## Which biaxial strain in the (10-10) plane gives AlGaO3 (R32) the wanted density

Goal: find the biaxial strain in the (10-10) plane at which the density of AlGaO3 (R32) reaches 5.24 g/cm³, within 0.01 g/cm³. Calculations with PBE in CP2K are used to answer this. Runs can be done at -3.6, -2.4, -1.2 and 0 % only.

A first run is made at 0 % and gives 5.08 g/cm³.

Because stretching a crystal usually lowers its density, a value that is too low means stepping toward -1.2 %. Result: 5.16 g/cm³.

Fitting a straight line to the last pair of runs points to about -2.4 %. At -2.4 %, the nearest setting on offer, the result is 5.24 g/cm³.

Close enough to 5.24 g/cm³. Done after three runs.